### Choosing the biaxial strain in the (0001) plane that gives Cd2HgSeS2 (P3m1) a target volume per atom

Suppose we need Cd2HgSeS2 (P3m1) with a volume per atom of 27.25 Å³, within 0.03 Å³. Which biaxial strain in the (0001) plane achieves this? Calculations with r2SCAN in VASP 6.6.1 will tell. Calculations are available only at the following settings: -0.8, 0, +0.8 and +1.6 %.

Starting at 0 %, the calculation yields 26.81 Å³. The value so far is too low. Because stretching a crystal usually gives it more volume, the next setting should lie on the side this indicates, so we try +1.6 %. It gives 27.26 Å³.

That value lies close enough to the target of 27.25 Å³, and the search stops after two runs. An interpolated estimate for exactly 27.25 Å³ is about +1.564 %.